The aim is to find the pressure at which the volume per atom of CaMoO3 (cubic perovskite) reaches 11.867 Å³, within 0.030 Å³. Calculations with PBEsol in SIESTA 5.4.2 answer this. The available runs cover the settings 0, 3, 6 and 12 GPa. No other setting can be run.

The first run, at 12 GPa, gives 11.442 Å³. The last result was too low. The correction follows from the fact that pressure lowers the volume per atom. The next run was made at 6 GPa. This gave 11.731 Å³. Drawing a straight line through the last two points places the target near 3.2 GPa. At 3 GPa, the nearest setting, the result is 11.885 Å³. The target of 11.867 Å³ is met at 3 GPa, where the result is 11.885 Å³.